To find which of 12 crystals of space group P4mm that contain oxygen has a minimum direct gap of 1.941 eV within 0.100 eV, I calculated the minimum direct gap for one candidate at a time with HSE06 in VASP. The crystal structures were relaxed beforehand with PBEsol, not with the method used for these values. The mean atomic mass is already known for every candidate, as listed below.

```
candidate	mean atomic mass (u)
SrZrTiPbO6	52.99
TiSnO3	42.91
TiPbSO2	63.83
W3MoO12	52.47
ZrHfPb2O6	78.01
TiPbSeO2	73.21
CaTiO3	27.19
PbZrO3	69.28
TiPbTeO2	82.93
TiGeO3	33.70
SrZrO3	45.37
BaTi2PbO6	53.63
```

For crystals of space group P4mm that contain oxygen, previous results suggest that the mean atomic mass and the minimum direct gap tend to move in opposite directions. So a candidate with a higher mean atomic mass is likely to have a smaller minimum direct gap.

For TiPbTeO2, the first one tried, the minimum direct gap is 1.178 eV. That is too low, so the next candidate should have a lower mean atomic mass: TiPbSeO2, with 73.21 u. It gives 1.897 eV. So this crystal is the one, found after two runs.